Our aim is a minimum direct gap of 3.010 eV for AlAs (zinc blende), within 0.020 eV, by choosing the biaxial strain in the (111) plane. We find the right setting through DD-r2SCANH calculations done with VASP 6.6.1. The crystal structures were not relaxed with the same method. That step had already been done with r2SCAN. For this question, results are available only for -1, -0.5, 0, +0.5 and +1 %.

A first run at +1 % gives a value of 2.911 eV.

Since the first run sat at an extreme setting and gave too low a value, only one direction is left to search. The next run used +0.5 %. It gave 3.023 eV.

Since this falls within the tolerance, the search ends after two runs.

If we interpolate between the runs, the value 3.010 eV itself lies at about +0.558 %.